At which pressure does the lattice parameter c of MoB (I4_1/amd) come to 16.928 Å, within 0.005 Å? Calculations with r2SCAN+SOC in the unnamed plane-wave code are used to answer this. Results can be obtained for 0, 2, 4 and 6 GPa, and for no setting in between or beyond.

Starting at 4 GPa, the result is 16.895 Å. So far the result is too low. It is known that pressure usually shortens the lattice parameters. This points to 0 GPa as the next setting, and it gives 16.962 Å. A linear estimate based on the last two runs gives roughly 2.0 GPa. The next run uses 2 GPa, nearest to that, and yields 16.929 Å. The result lies close enough to the target of 16.928 Å, so no further run is needed.